Picking a crystal from crystals that contain tin by its mean nearest-neighbour distance

Goal: find which of 11 crystals that contain tin comes to a mean nearest-neighbour distance of 2.011 Å, within 0.040 Å. I ran r2SCAN in the unnamed plane-wave code, one candidate after another.

For each candidate the mean atomic mass is already known and given here.

```
candidate           mean atomic mass (u)
CoNiPd4Sn2 (Pmmm)                  97.59
ZrSn3O8 (Cm)                       47.95
Si3Ge4SnC8 (Fmm2)                  36.85
Ni2CuSn (Heusler)                  74.91
TiSiSn2O8 (P3m1)                   36.78
Si2Ge3SnN8 (Pm)                    36.06
Sn3PbSeS3 (Pm-3m)                  92.31
In3Cu2Au2Sn (Pmm2)                123.03
GeSn2C (R3m)                       80.52
Si2GeSn (Pm)                       61.88
ZrSiSnC (P3m1)                     62.51
```

I chose the next candidate using a trend from earlier results for crystals that contain tin: where the mean atomic mass is higher, the mean nearest-neighbour distance is mostly larger as well.

I started with Sn3PbSeS3, which gives 2.953 Å. Above the target, so I went to a lower mean atomic mass. Si2Ge3SnN8 (36.06 u) gives 1.793 Å. From a linear estimate over the last two runs, the mean atomic mass should be about 46.63 u. The closest remaining candidate is ZrSn3O8 at 47.95 u, which gives 1.991 Å. This crystal fits the target within the tolerance, and I stopped the search after three runs.